Which of 14 crystals with the half-Heusler structure has a minimum direct gap of 1.744 eV, within 0.080 eV? To answer this, the candidates are calculated one at a time with r2SCAN in VASP.

Earlier calculations give the volume per atom for every candidate. They are listed below.

\begin{tabular}{lr}
\hline
candidate & volume per atom (Å³) \\
\hline
TiIrSb & 19.29 \\
YOF & 13.00 \\
NbRuBi & 20.61 \\
TiNiSn & 17.19 \\
ZrPtGe & 19.58 \\
TaInPt & 20.14 \\
TiCoSb & 16.72 \\
TiNiSi & 14.19 \\
TiCoBi & 17.90 \\
TiRhSb & 18.99 \\
KLiO & 16.30 \\
ZrCoBi & 19.72 \\
ThPdSn & 25.99 \\
TiPtSi & 16.86 \\
\hline
\end{tabular}

Among crystals with the half-Heusler structure, the volume per atom and the minimum direct gap mostly move in opposite directions. So a larger volume per atom points to a smaller minimum direct gap. This guides the next choice. The search starts with TiPtSi. It gives 2.091 eV. Since this is too high, TiCoBi is chosen next. Its volume per atom, 17.90 Å³, is larger. It gives 1.741 eV. That matches the target. No further crystal needs to be checked.